The question addressed here is what strain along [010] under uniaxial stress gives PdPtTe2Se2 (Pm) a density of 9.083 g/cm³, to within 0.005 g/cm³. Each step is a calculation with PBEsol, carried out in VASP. The available settings are limited to -1.2, 0, +1.2 and +2.4 %.

At +1.2 %, the starting point, the result is 9.110 g/cm³.
The value so far is too high. Since stretching a crystal usually lowers its density, the next run used +2.4 %, which gave 9.081 g/cm³.
That lies close enough to 9.083 g/cm³, and the search stops after two runs.